The task is to find the pressure at which In2CuSnO6 (P-6m2) has a density of 6.92 g/cm³, within 0.03 g/cm³. I use r2SCAN in VASP for the calculations. Keep in mind that the calculations cover just 0, 5, 10 and 20 GPa. Values in between were not computed.

My first run, at 0 GPa, gives 6.72 g/cm³. The current result is too low. I use the fact that pressure raises the density to choose the side, and run 5 GPa. The result is 6.91 g/cm³. This is within the tolerance of the target, so I stop here after two runs.